The question is at which strain along [001] under uniaxial stress the uniaxial stress of Ni3PtSi3Ge (Pm) reaches 2.267 GPa, within 0.500 GPa. Calculations with r2SCAN in the unnamed plane-wave code answer it. No settings other than -3, -1.5, +1.5 and +3 % were accessible to the calculations.

Starting at +3 %, the result is 4.288 GPa. Since more stretching needs more tensile stress and the present value is too high, −1.5 % is the natural next setting. It yields −2.467 GPa. A linear estimate from the last two runs puts the target near +1.7 %. The closest setting available is +1.5 %, which gives 2.344 GPa. This is close enough to the target, and three runs suffice.

All runs are collected in the table below, in chronological order.

\begin{tabular}{lr}
\hline
strain (\%) & uniaxial stress (GPa) \\
\hline
3 & 4.288 \\
-1.5 & -2.467 \\
1.5 & 2.344 \\
\hline
\end{tabular}